This search uses PBEsol in Quantum ESPRESSO to calculate the surface energy of 14 films with (11-20) faces, one at a time, until one comes to 0.451 J/m² within 0.080 J/m².

From previous calculations, the mean nearest-neighbour distance of every candidate is known. The table lists them.

\begin{tabular}{lrrr}
\hline
candidate & crystal structure & film & mean nearest-neighbour distance (Å) \\
\hline
CoCu(11-20) & WC type & 4.9 Å & 2.349 \\
CoNiSi2Ge2(11-20) & R3m & 5.8 Å & 2.336 \\
TiMoN2(11-20) & P-6m2 & 7.2 Å & 2.025 \\
Si5GeC2(11-20) & R3m & 6.5 Å & 2.063 \\
Pb4SeS3(11-20) & R-3m & 6.3 Å & 2.783 \\
Zn2TeSe(11-20) & R3m & 8.3 Å & 2.449 \\
SnPb4Te3S2(11-20) & R-3m & 6.6 Å & 2.871 \\
AlP(11-20) & wurtzite & 9.7 Å & 2.335 \\
VSiC2(11-20) & P3m1 & 7.8 Å & 1.854 \\
CoPd(11-20) & WC type & 9.3 Å & 2.436 \\
ZrHf(11-20) & WC type & 7.9 Å & 2.997 \\
GaInSb2(11-20) & P3m1 & 4.5 Å & 2.647 \\
Cd3TeSe2(11-20) & P3m1 & 4.4 Å & 2.600 \\
Co2PBr(11-20) & P-6m2 & 9.6 Å & 2.211 \\
\hline
\end{tabular}

Among films with (11-20) faces, a larger mean nearest-neighbour distance has mostly gone with a lower surface energy in earlier results. That is used here to pick candidates.

First up is TiMoN2(11-20), which gives 2.425 J/m². That is too high, so a crystal with a larger mean nearest-neighbour distance is next: SnPb4Te3S2(11-20), whose mean nearest-neighbour distance is 2.871 Å. It gives 0.495 J/m². This crystal fits the target, and the search ends here.